At which isotropic strain does the band gap of BeTe (zinc blende) reach 2.07 eV, within 0.01 eV? To answer this, we ran PBE calculations in the unnamed plane-wave code. We only have calculations at -1.73, 0, +0.41 and +1.44 %, so those are the settings to choose from.

Starting at 0 %, we get 2.03 eV. This is too low. A single run can't tell us which way to move, so the next run is at +0.41 %, giving 2.06 eV. It is within the tolerance, so the search is done after two runs.